The task is to find, among 9 crystals that contain tantalum, one with a formation energy of −0.345 eV/atom, to within 0.080 eV/atom. Each candidate needs its own LDA calculation in VASP. For each candidate we already know the mean nearest-neighbour distance from previous calculations, as the table shows.

```
candidate          mean nearest-neighbour distance (Å)
K2TaNbO6 (P4/mmm)                               2.1414
Ta4Al11Ru (C222)                                2.6776
TaVGe (P3m1)                                    2.5406
TaNbAl6 (C2/m)                                  2.6854
TaNbAg2O6 (R-3)                                 2.0428
Zr2TaWSi4 (Pm)                                  2.5391
Ta2Nb4C3N3 (P3m1)                               2.1870
TaWC2 (P4/mmm)                                  2.1852
TaNbC2 (P-3m1)                                  2.2518
```

Among crystals that contain tantalum, those with a larger mean nearest-neighbour distance mostly have a higher formation energy in earlier results, and this guides our choice.

TaNbAg2O6 comes first, with a formation energy of −2.237 eV/atom. Since the value falls short of the target, Zr2TaWSi4 comes next, with a larger mean nearest-neighbour distance of 2.5391 Å. It gives −0.588 eV/atom. A straight line through the last two results puts the target at a mean nearest-neighbour distance of about 2.6122 Å. Of the candidates left, Ta4Al11Ru comes nearest with 2.6776 Å, and it gives −0.302 eV/atom. That matches the target of −0.345 eV/atom, and the search ends after three runs.